The question is at which biaxial strain in the (0001) plane the minimum direct gap of Mg2ZnO3 (P-3m1) reaches 3.173 eV, within 0.008 eV. I answered it with PBEsol calculations in VASP. For reference, the setup only allows runs at -0.75, 0, +0.75 and +1.5 %.

The first run, at 0 %, gives 3.128 eV.

The value is below the target, but a single run doesn't show the direction. A second run at +0.75 % gives 3.075 eV.

Drawing a straight line through the last two results puts the target at roughly -0.64 %. The closest available setting, -0.75 %, gives 3.179 eV.

This one is inside the tolerance, which ends the search.